This section describes a search over 10 crystals that contain selenium. The target is a formation energy of -0.46 eV/atom, with a tolerance of 0.04 eV/atom, and each formation energy is computed with PBEsol in GPAW, one candidate at a time. The mean atomic mass is known beforehand for all candidates and is given in the following table.

```
candidate,mean atomic mass (u)
Sn6Te3Se2S (C2/m),107.09
BaTiSe3 (P3m1),84.42
Mg3Zn3Se5S (P3m1),58.00
Pb8Te4Se3S (R-3m),152.31
CaGe3Se2S2 (P4/mmm),60.00
SrMgSe2 (R-3m),67.47
HgGeSe (P2_1/m),117.40
WPbSe4 (I4_1/a),117.82
Zn2Pb2Se3S (Pm),101.77
Sn3SeS2 (P2/m),83.20
```

To choose among the candidates, we relied on a trend seen in earlier results for crystals that contain selenium: a higher mean atomic mass mostly comes with a higher formation energy.

First we calculate CaGe3Se2S2 and obtain -0.69 eV/atom. The result is below the target. We therefore pick SrMgSe2, whose mean atomic mass is higher at 67.47 u, and obtain -1.62 eV/atom. SrMgSe2 did not behave as the rule of thumb predicts, so the mean atomic mass is not all that counts. The search continues from here. To bring the value up, we take Pb8Te4Se3S, which has a higher mean atomic mass (152.31 u). This gives -0.44 eV/atom. Since this crystal meets the target, we stop here.